Finding a crystal with the wanted bulk modulus among crystals with the zinc-blende structure

I looked for a crystal among 8 crystals with the zinc-blende structure with a bulk modulus of 42 GPa, give or take 1 GPa. Each candidate was calculated in turn with r2SCAN+D3(BJ) in GPAW. The mean nearest-neighbour distance of each candidate is already known from earlier calculations, and I list it in the table below.

| candidate | mean nearest-neighbour distance (Å) |
|---|---|
| ZnS | 2.317 |
| BP | 1.958 |
| CdS | 2.530 |
| InP | 2.544 |
| HgTe | 2.831 |
| CdSe | 2.638 |
| ZnSe | 2.436 |
| HgSe | 2.671 |

For crystals with the zinc-blende structure, earlier results point to a pattern: a larger mean nearest-neighbour distance usually comes with a lower bulk modulus. That is what I went by here. First candidate: HgSe, with 52 GPa. Above the target, so I went to a larger mean nearest-neighbour distance. HgTe (2.831 Å) gives 42 GPa. This crystal fits the target within the tolerance, and I stopped the search after two runs.